The task is to find the biaxial strain in the (11-20) plane at which Ti6ZnSn (P-6m2) has a strain normal to the plane of 0.9 %, within 0.1 %. The runs use PBE in SIESTA 5.4.2. Runs can be made only at -1, -0.5, +0.5 and +1 %. Settings in between cannot be run.

Start at +0.5 %. Result: −0.5 %. Because a crystal that is stretched in a plane usually gets thinner across it and the current value is too low, the next setting to try is −0.5 %. This yields 0.4 %.

Draw a straight line through the last two results. It meets the target at roughly −1.06 %. Next run: −1 %, giving 1.0 %. This lies within the tolerance. The search ends.